The aim is to find, among 8 crystals with the zinc-blende structure that contain nitrogen, one with a band gap of 3.35 eV, give or take 0.10 eV. Candidates are calculated one by one with PBE in VASP. Already known for all candidates is the mean atomic mass, listed below.

| candidate | mean atomic mass (u) |
|---|---|
| HfN | 96.2 |
| BN | 12.4 |
| BiN | 111.5 |
| LaN | 76.5 |
| AlN | 20.5 |
| GeN | 43.3 |
| YN | 51.5 |
| RhN | 58.5 |

The choice is guided by a trend seen earlier for crystals with the zinc-blende structure that contain nitrogen: those with a higher mean atomic mass tend to have a smaller band gap.

Candidate one is BN, and it gives 4.45 eV.

Too high, so the next pick has a higher mean atomic mass. That is GeN, at 43.3 u, and it comes out at 0.00 eV.

Using a linear estimate, a mean atomic mass of about 20.0 u should hit the target. The best match left is AlN, with 20.5 u, and its result is 3.31 eV.

This crystal meets the target, so the search is done.